Finding the pressure that gives Sb (R-3m) a chosen density

The aim is to find the pressure at which Sb (R-3m) has a density of 7.11 g/cm³, within 0.04 g/cm³. The runs use PBEsol in VASP. Calculations are available only at 0, 1.5, 3 and 6 GPa.

The search starts at 0 GPa. This gives 6.78 g/cm³.

So far the value was too low. The search moved to 3 GPa because pressure raises the density. This run gave 7.20 g/cm³.

Since the target lies between the values at 0 GPa and 3 GPa, the next setting is 1.5 GPa. It yields 7.01 g/cm³.

The search found no setting within the tolerance. The target of 7.11 g/cm³ falls between the results for 1.5 GPa and 3 GPa. No setting lies between these two. The best result is that for 3 GPa, 7.20 g/cm³. A linear estimate puts the target at about 2.3 GPa.